# Target band gap search in crystals of three elements

Using FLEUR with LDA, candidates from 16 crystals of three elements are calculated one by one until one has a band gap of 1.01 eV within 0.10 eV. Relaxation of the structures had been done with r2SCAN ahead of these runs.

Already known for every candidate is its mean atomic mass, given here.

```
candidate          mean atomic mass (u)
Lu2H2C (I-4m2)                     72.8
Ca6GeO8 (Fm-3m)                    29.4
In2Bi3Sb (P-6m2)                  163.1
Ta2VC3 (C2/c)                      74.8
TiWN2 (P-6m2)                      64.9
MgAl2O4 (spinel)                   20.3
Cd4TeSe3 (P3m1)                   101.8
MgWN2 (P6_3/mmc)                   59.0
NaTaN2 (R-3m)                      58.0
Sn4Se3S5 (R3m)                     72.7
CaZn2Sb2 (P-3m1)                   82.9
La2Br3Cl3 (P-6)                    78.0
CsBe4P3 (P4/mmm)                   32.7
SrCu2As2 (I4/mmm)                  72.9
TiZnO3 (R-3)                       32.2
Ta3NbSi4 (Pmmm)                    93.5
```

Guiding the choice is a trend from earlier results for crystals of three elements: those with a higher mean atomic mass mostly have a smaller band gap.

The first candidate is SrCu2As2, and its band gap comes out as 0.00 eV. That is too low, so a crystal with a lower mean atomic mass is next: NaTaN2, whose mean atomic mass is 58.0 u. It gives 1.21 eV. Drawing a straight line through the last two points suggests a mean atomic mass of roughly 60.5 u, so MgWN2 (59.0 u) is next. It gives 1.03 eV. This crystal is the one sought, matching 1.01 eV. The search ends after three runs.